For AlGaO3 (Cm), the strain along [010] under uniaxial stress is sought at which the volume per atom equals 10.26 Å³, within 0.01 Å³. Calculations with PBE, carried out in VASP 6.6.1, provide the answer. Calculations can be performed only at the following settings: -1, 0, +1 and +2 %.

The search begins at +1 %, where the value obtained is 10.37 Å³. The next run uses -1 % and gives 10.27 Å³. This setting was chosen because the value so far was too high, and stretching a crystal usually gives it more volume. This result agrees with the target of 10.26 Å³ within the tolerance, and the search ends after two runs.